Among 10 crystals that contain phosphorus, we seek one whose estimated Vickers hardness is 6.53 GPa, to within 0.20 GPa. Each candidate is calculated in turn with PET-OMat-S, using UPET. We begin from the values of formation energy found in earlier calculations, which are given for each candidate in the table.

\begin{tabular}{lrr}
\hline
candidate & structure & formation energy (eV/atom) \\
\hline
Al2Ga2AsP3 & Fmm2 & -0.49 \\
AlIn6Sb4P3 & R3m & -0.12 \\
AlIn5SbAs4P & Pm & -0.22 \\
Ga4SbAs2P & Cm & -0.27 \\
Al6As5P & Pm & -0.50 \\
Al3P2N & Cmc2\_1 & -0.80 \\
Al2GaP2N & Cm & -0.61 \\
Al2Ga3Sb3P2 & Cm & -0.25 \\
Al4PN3 & P-43m & -0.97 \\
Al4SbAs2P & R3m & -0.39 \\
\hline
\end{tabular}

Among crystals that contain phosphorus, a higher formation energy has mostly gone together with a lower estimated Vickers hardness in earlier results. We use this tendency to choose among the candidates.

The first calculation, for Al2Ga3Sb3P2, yields an estimated Vickers hardness of 5.14 GPa. Too low a value calls for a lower formation energy. The next candidate is Al4SbAs2P, at -0.39 eV/atom, and it yields 5.44 GPa. A linear estimate from the last two results places the target near a formation energy of -0.90 eV/atom. The closest remaining candidate is Al4PN3, with -0.97 eV/atom. It yields 12.51 GPa. Assuming a straight-line relation between the last two results, we arrive at a formation energy of about -0.48 eV/atom. Taking Al2Ga2AsP3, at -0.49 eV/atom the nearest remaining, we find 6.92 GPa. With these results in hand, the search ends without a match. Taken together with the rule that guided the search, the evidence places the wanted crystal's formation energy between -0.49 eV/atom and -0.39 eV/atom, yet none of the untried candidates falls in that interval. The closest value found was that of Al2Ga2AsP3, at 6.92 GPa.